For Ba2ZrPbO6 (P4/mmm), the aim is a mean nearest-neighbour distance of 2.276 Å, within 0.001 Å. The biaxial strain in the (110) plane is varied, and each setting is calculated with PBE in GPAW. Calculations are available only at -1, -0.5, 0, +0.5 and +1 %.

At 0 %, the first calculation gives 2.289 Å.

The value so far is too high. It is known that stretching a crystal usually moves its atoms apart. The next run therefore uses -1 %, which gives 2.276 Å.

This meets the target of 2.276 Å within the tolerance. Two runs were needed in total.